**The strain along [100] under uniaxial stress at which SrCaRu2O6 (I-42m) reaches a desired transverse strain**

This search asks which strain along [100] under uniaxial stress gives SrCaRu2O6 (I-42m) a transverse strain of 0.9 %, to within 0.1 %. Each step is a SevenNet-l3i5 calculation in SevenNet 0.13.0. We can compute the crystal only at -3, -1.5, +1.5 and +3 %.

The first run, at +3 %, gives -0.9 %. So far the result is too low, and physics points the way: a crystal that is stretched in one direction usually shrinks across it. The search therefore tries +1.5 % and obtains -0.5 %.

Fitting a straight line to the last two runs, we expect the target at about -3.7 %. The run at -3 %, the nearest setting, returns 0.9 %. That meets the target of 0.9 % within the tolerance, so no further runs are needed.